The question is which of 9 crystals that contain lithium reaches a maximum zone-centre phonon frequency without LO shift of 415 cm⁻¹, within 9 cm⁻¹. Candidates are calculated one after another using PET-OMAD-S in UPET 0.3.1. Mean nearest-neighbour distance of each candidate, from earlier calculations:

```json
[
  {"candidate": "LiAlGa (P6_3/mmc)", "mean nearest-neighbour distance (Å)": 2.664},
  {"candidate": "LiInO2 (R-3m)", "mean nearest-neighbour distance (Å)": 2.204},
  {"candidate": "LiScTeS (Pmm2)", "mean nearest-neighbour distance (Å)": 2.496},
  {"candidate": "LiCd2Ru (Heusler)", "mean nearest-neighbour distance (Å)": 2.762},
  {"candidate": "Li2AuP (Cmcm)", "mean nearest-neighbour distance (Å)": 2.469},
  {"candidate": "Li6WSiO8 (Pm)", "mean nearest-neighbour distance (Å)": 1.782},
  {"candidate": "LiAs (NiAs type)", "mean nearest-neighbour distance (Å)": 2.458},
  {"candidate": "LiGa2Ir (Heusler)", "mean nearest-neighbour distance (Å)": 2.603},
  {"candidate": "LiSiGe (R3m)", "mean nearest-neighbour distance (Å)": 2.495}
]
```

Earlier results for crystals that contain lithium show that those with a larger mean nearest-neighbour distance mostly have a lower maximum zone-centre phonon frequency without LO shift. This guides the choice.

The first candidate is LiSiGe. Its maximum zone-centre phonon frequency without LO shift comes out as 437 cm⁻¹. That is too high, so the next candidate should have a larger mean nearest-neighbour distance: LiScTeS, with 2.496 Å, which gives 409 cm⁻¹. Close enough to 415 cm⁻¹, so this crystal is the one looked for.